Sc5In2N7 (I4/mmm) and strain along [001] under uniaxial stress: a step-by-step search for a wanted volume per atom

The task is to find the strain along [001] under uniaxial stress at which Sc5In2N7 (I4/mmm) has a volume per atom of 11.94 Å³, give or take 0.01 Å³. We use PET-OMat-S in UPET 0.3.1 and try one setting after another. Only -1.5, -0.75, 0, +0.75 and +1.5 % are available as settings for the runs, and any answer must be chosen from among them.

We begin with a first run at 0 %, which gives 11.99 Å³.

Because the current value is too high, we need to push it the other way. Here a basic physical fact helps: stretching a crystal usually gives it more volume. Following it, we choose -0.75 % and obtain 11.94 Å³. This is close enough to 11.94 Å³ to count as a match, so no further runs are needed. In total we made two runs.